### Adjusting biaxial strain in the (110) plane to reach a target volume per atom in LiMgN (half-Heusler)

At which biaxial strain in the (110) plane does LiMgN (half-Heusler) have a volume per atom of 10.42 Å³, to within 0.02 Å³? Calculations with PBE in VASP 6.6.1 are used to answer this. At present, the calculations can be carried out at -2.4, -1.6, -0.8 and 0 % only.

A first run at -1.6 % comes out at 10.16 Å³. At present the value is too low. Physics tells us that stretching a crystal usually gives it more volume, so -0.8 % comes next. Its result is 10.29 Å³. Following a linear estimate from the last two results, the target lies near 0.00 %, so the next run is at 0 %. It gives 10.41 Å³. Here the result falls within the tolerance around the target 10.42 Å³, and the search ends.

The table below lists every run described above, in the order in which it was made.

```
strain (%)  volume per atom (Å³)
-1.6                       10.16
-0.8                       10.29
0                          10.41
```